Calculations with G0W0@PBE in VASP are used to find the biaxial strain in the (0001) plane at which the minimum direct gap of KNbO3 (R3m) equals 4.934 eV to within 0.020 eV. The geometries were taken from a previous relaxation with PBE. Runs can only be made at the following settings: -0.8, 0, +0.8 and +1.6 %.

At 0 %, the first calculation yields 4.817 eV. This is too low, and the direction is not yet known. A second run at +1.6 % gives 5.042 eV.

By a linear estimate the target lies at about +0.83 %. The nearest setting, +0.8 %, is run next and gives 4.936 eV. This agrees with the target within tolerance, which ends the search.